# The mean nearest-neighbour distance of ScGaIn2O6 (R3) as a function of biaxial strain in the (0001) plane, and where it hits the target

Target: a mean nearest-neighbour distance of 2.022 Å for ScGaIn2O6 (R3), with a tolerance of 0.002 Å. The setting to vary is the biaxial strain in the (0001) plane, and the calculations use PBE in the unnamed code. We can only run the calculations at -3.6, -2.4, -1.2 and 0 %.

First setting: -2.4 %. Result: 2.026 Å. Because stretching a crystal usually moves its atoms apart and the current value is too high, the next setting to try is -3.6 %. This yields 2.015 Å. Between the neighbouring settings -3.6 % and -2.4 % lies the target of 2.022 Å, and neither result is within the tolerance. The nearest is -2.4 %, at 2.026 Å. Linear interpolation between the two results places the target at roughly -2.8 %.